Selection by band gap within crystals that contain antimony

The task is to identify, among 11 crystals that contain antimony, one with a band gap of 2.48 eV within 0.10 eV. Calculations with HSE06@PBE in GPAW are carried out for one candidate at a time. The structures used here were relaxed beforehand with PBE. The known values of mean atomic mass for the candidates are collected in the table below.

| candidate | structure | mean atomic mass (u) |
|---|---|---|
| Ta3SbO10 | Pmm2 | 58.90 |
| Sr6BiSbN2 | Fm-3m | 88.45 |
| Al5Sb2P3 | C2 | 47.14 |
| Al4Sb3P | Cm | 63.02 |
| Sr2AlSbO6 | Fm-3m | 42.00 |
| Li2NbSbO6 | R-3 | 32.45 |
| AlInSbAs | Pmn2_1 | 84.62 |
| B2SbP | P3m1 | 43.59 |
| Al2InSbAs2 | Imm2 | 73.40 |
| Ca4B3SbO10 | Cm | 26.36 |
| Ga10SbAsP8 | Pm | 57.09 |

Among crystals that contain antimony, earlier results indicate that a higher mean atomic mass mostly goes with a smaller band gap. The selection of candidates is guided accordingly.

The search started from Sr2AlSbO6, for which the calculated band gap is 3.64 eV. Since the value exceeds the target, the next candidate was chosen with a higher mean atomic mass. This is Ta3SbO10, at 58.90 u, and the result was 2.51 eV. The result matches the target of 2.48 eV, so this is the crystal that was looked for.